### Finding the biaxial strain in the (0001) plane that gives Ba2CuClO2 (R-3m) the wanted band gap

At what biaxial strain in the (0001) plane does the band gap of Ba2CuClO2 (R-3m) come to 2.338 eV (within 0.009 eV)? To find out, we ran PBEsol calculations in VASP. Runs can only be done at the following settings: -2, -1, 0, +1 and +2 %.

The first result, at 0 %, is 2.290 eV. That falls short of the target. To see which way to go we need a second run, at +1 %, and it gives 2.247 eV. A straight line through the last two runs reaches the target at about −1.1 %. The nearest available setting is −1 %, which gives 2.337 eV. This falls inside the tolerance, so the search is finished.